## Finding the biaxial strain in the (0001) plane that gives LaCl3 (P6_3/m) a chosen volume per atom

Question: at which biaxial strain in the (0001) plane does the volume per atom of LaCl3 (P6_3/m) reach 26.54 Å³, within 0.07 Å³? Calculations with revPBE+D3(BJ) in CP2K answer it. Only the settings 0, +1.2, +2.4 and +3.6 % are available for runs.

A first run at +2.4 % yields 26.69 Å³. So far the value is too high, and stretching a crystal usually gives it more volume. Hence the next run uses 0 %. Result: 26.00 Å³.

With the target between the results at 0 % and +2.4 %, the next setting is +1.2 %, giving 26.34 Å³. The search ends without a match. Between +1.2 % and +2.4 % the result passes through 26.54 Å³, but neither run falls within the tolerance. +2.4 % comes closest with 26.69 Å³, and a straight line between the two results suggests about +1.9 %.